**Density of SiO2 (P4_32_12) as a function of pressure**

At what pressure is the density of SiO2 (P4_32_12) equal to 2.98 g/cm³, within 0.04 g/cm³? PBEsol calculations in VASP 6.6.1 give the answer. The available settings are 0, 2.5, 5, 7.5 and 10 GPa, and no others can be run.

The search starts at 0 GPa, with a result of 2.23 g/cm³.
So far the result is too low. Because pressure raises the density, the search moves to 5 GPa, which gives 2.82 g/cm³.
By a straight line through the last two points, the target lies at about 6.4 GPa. 7.5 GPa is the nearest setting and gives 2.98 g/cm³.
This meets the target of 2.98 g/cm³ within the tolerance, and the search ends after three runs.